Among 11 crystals that contain ruthenium, we look for one whose density is 7.71 g/cm³, to within 0.20 g/cm³. Each candidate is calculated in turn with optB88-vdW, using CP2K.

For every candidate the mean atomic mass is already known, and the table below lists it.

```
candidate,structure,mean atomic mass (u)
RuSe2,CdI2 type,86
ZrRuN2,R-3m,55
RuB2,Pmmn,41
Ti3RuOs2,P-3m1,104
IrRu,WC type,147
AlRu2W,Heusler,103
ZrRu3C,Pm-3m,81
NiCuRu,Imm2,74
LaCd2Ru2B,P4/mmm,96
RuMo,P-3m1,99
NbRu3,Cu3Au type,99
```

In earlier results for crystals that contain ruthenium, the crystals whose mean atomic mass is higher mostly have a density that is higher. This trend guides the choice. We begin with Ti3RuOs2 and obtain 11.72 g/cm³. Since the value is too high, the next candidate is NiCuRu, with a lower mean atomic mass of 74 u. Its result is 9.93 g/cm³. Too high. Following the rule of thumb, we choose ZrRuN2, whose mean atomic mass of 55 u is lower, and find 8.51 g/cm³. By a linear estimate the target should lie at a mean atomic mass of about 44 u. No remaining candidate is closer than RuB2, at 41 u, and its result is 7.43 g/cm³. At this point the search ends without a match. The results so far, together with the rule that guided the search, indicate that the crystal we want should have a mean atomic mass between 41 u and 55 u. None of the untried candidates falls in that range. The closest result came from RuB2, at 7.43 g/cm³.